**Finding the strain along [110] under uniaxial stress that gives Ba2YTaO6 (Fm-3m) the wanted transverse strain**

This memo describes a search for the strain along [110] under uniaxial stress at which Ba2YTaO6 (Fm-3m) has a transverse strain of -0.523 %, within 0.050 %. Each run is a calculation with PET-OMat-S in UPET 0.3.1. Calculations can be run only at the following settings: -2, -1, +1 and +2 %.

We start at -2 %, which gives 0.550 %. The value so far is too high. Since a crystal that is stretched in one direction usually shrinks across it, the next run moves to +1 %, which gives -0.263 %.

The straight line through the last two points crosses the target at about +2.0 %. Running at +2 %, the closest available setting, gives -0.514 %. That is within the accepted range of the target, so the search finishes here.